From 10 sulfur vacancies, find one with a defect formation energy of 3.0 eV, to within 0.1 eV. Candidates are calculated singly with PBE+D3(BJ) in VASP 6.6.1.

The maximum shift of a host atom of each candidate is known from earlier calculations:

```
candidate  crystal structure                                               defect  max. shift of a host atom (Å)
VWS4                   P-6m2            S vacancy (next to 3 W), cell of 23 atoms                            0.0
GeSnSe3S                P3m1                          S vacancy, cell of 23 atoms                            0.7
HfTaSe2S2                 Pm  S vacancy (next to 1 Hf and 2 Ta), cell of 23 atoms                            0.4
WMoTe2S2                P3m1            S vacancy (next to 3 W), cell of 23 atoms                            0.1
PtSnSe3S                P3m1                          S vacancy, cell of 23 atoms                            0.7
WMoSe2S2               P-6m2                          S vacancy, cell of 23 atoms                            0.0
W4Te3S5                   Pm            S vacancy (site 1 of 5), cell of 23 atoms                            0.0
ZrMoS4                  Pmma  S vacancy (next to 1 Mo and 2 Zr), cell of 23 atoms                            0.3
ZrTiS4                 P-3m1           S vacancy (next to 3 Zr), cell of 23 atoms                            0.0
PtSnSe2S2              P-3m1                          S vacancy, cell of 23 atoms                            1.1
```

For sulfur vacancies, earlier results suggest that a larger maximum shift of a host atom mostly comes with a lower defect formation energy. The candidates are picked with this in mind.

Starting with the S vacancy in W4Te3S5, the result is 3.9 eV. The result lies above the target, so the S vacancy in ZrMoS4, whose maximum shift of a host atom is larger at 0.3 Å, is tried. It gives 2.4 eV. From the last two results, a linear estimate points to a maximum shift of a host atom of about 0.2 Å. Of the remaining crystals, the S vacancy in WMoTe2S2, at 0.1 Å, is nearest. It gives 3.9 eV. Result: no crystal found. From the results so far and the rule that guided the search, the wanted crystal should have a maximum shift of a host atom between 0.1 Å and 0.3 Å, yet none of the untried candidates falls in that range. The closest result was that of the S vacancy in ZrMoS4, with 2.4 eV.